This search looks through 10 films that contain phosphorus for an ionisation energy of 5.81 eV, within 0.03 eV. I ran PBE+D3 calculations in CP2K for one candidate after another. Structural relaxation was done separately, with PBEsol, before these runs.

I start from the band gap of the candidates, which earlier calculations have already determined. The values are listed below.

```
candidate        crystal structure                    film  band gap (eV)
BaLiGaP2(100)                I-4m2                   4.0 Å          1.003
Al2AsP(11-20)                  R3m                   9.9 Å          0.855
Hg2P3Cl(001)                  C2/c                  11.2 Å          0.351
Al2Ga3P5(11-20)                R3m                   7.7 Å          1.282
Al2BP3(100)                  I-4m2                   3.6 Å          1.482
GaP(110)               zinc blende                   3.8 Å          1.862
Al2PN(11-20)                   R3m                   8.6 Å          0.716
Cd2Ge2As3P(110)                  –   8 Å, P at the surface          0.701
Na3PS4(001)                  I-43m                  17.3 Å          2.358
In3Sb2P(10-10)                   –  12 Å, P at the surface          0.421
```

I guide the choice by a trend seen in earlier results for films that contain phosphorus: those with a larger band gap mostly have a higher ionisation energy. Starting candidate: Al2BP3(100), result 5.55 eV. Since the value falls short of the target, I took GaP(110), whose band gap is larger at 1.862 eV. The result was 5.69 eV. A straight line through the last two results puts the target at a band gap of about 2.188 eV. Of the remaining candidates, Na3PS4(001) comes nearest (2.358 eV), and it gave 5.83 eV. This crystal is the one I was looking for.